Calculations with LDA in SIESTA 5.4.2, made one candidate at a time, are used to find which of 11 crystals of three elements reaches a shear modulus of 113 GPa, within 4 GPa.

Previous calculations supply the mean nearest-neighbour distance of all the candidates, gathered in the table below.

| candidate | structure | mean nearest-neighbour distance (Å) |
|---|---|---|
| InAlSb2 | P-4m2 | 2.700 |
| LiGaS2 | P3m1 | 2.240 |
| ZnSnO3 | R32 | 2.024 |
| SiSnC2 | R3m | 1.947 |
| LiSc2Co | Heusler | 2.704 |
| MgCdSe2 | I-42d | 2.560 |
| Ti3Pb2S2 | R-3m | 2.519 |
| MgHg2S3 | P3m1 | 2.489 |
| Y2PN | P4/mmm | 2.611 |
| RbLiSe | P4/nmm | 2.856 |
| TiNiGe | half-Heusler | 2.405 |

Among crystals of three elements, a larger mean nearest-neighbour distance has usually gone together with a lower shear modulus. That pattern steers the search. We start with MgCdSe2, which gives 15 GPa. The last result is too low. Going to a smaller mean nearest-neighbour distance means SiSnC2, with 1.947 Å, and its result is 122 GPa. Joining the last two results with a straight line gives a mean nearest-neighbour distance of about 1.999 Å for the target, and among the remaining crystals ZnSnO3 (2.024 Å) lies nearest. Its result is 63 GPa. That brings the search to a close, empty-handed. Both the rule used to pick candidates and the results in hand indicate that the crystal sought would have a mean nearest-neighbour distance in the range from 1.947 Å to 2.024 Å. There is, though, no candidate yet to be tried within that range. Across all three runs, the nearest figure was 122 GPa, for SiSnC2.